The share of Se replaced by N at which ScSe (rock salt) reaches a chosen maximum zone-centre vibration frequency

The task was to determine the share of Se replaced by N that brings the maximum zone-centre vibration frequency of ScSe (rock salt) to 528.29 cm⁻¹ within 3.00 cm⁻¹. I used PBEsol in VASP 6.6.1 for this. The calculations can only be carried out at 0, 25, 75 and 100 %, so the answer is limited to these settings.

The starting point was 25 %, where the result was 321.46 cm⁻¹. Since the value was too low and the direction was not yet known, I made a second run at 75 %, obtaining 520.82 cm⁻¹. That moved in the right direction but fell short, so the next run was further on, at 100 %, giving 534.58 cm⁻¹. The search ends without a suitable setting. Between the neighbouring settings 75 % and 100 %, the results enclose 528.29 cm⁻¹, yet both fall outside the tolerance. The nearest is 100 %, at 534.58 cm⁻¹, and linear interpolation places the target at roughly 89 %.